In this example, the question is at which biaxial strain in its plane the mean nearest-neighbour distance of CdO (single layer) reaches 2.1616 Å, within 0.0040 Å. To answer it, we run calculations with LDA in GPAW. Keep in mind that runs can only be done at the following settings: -2.4, -1.2, +1.2 and +2.4 %.

Starting at +2.4 %, the result is 2.2261 Å.

So far the value is too high. Since stretching a crystal usually moves its atoms apart, the next setting should lie on the side this points to, so we try -1.2 %. It gives 2.1601 Å.

Here the result matches the target of 2.1616 Å within the tolerance, and the search ends.

For a finer answer, interpolation between the runs puts exactly 2.1616 Å at roughly -1.12 %.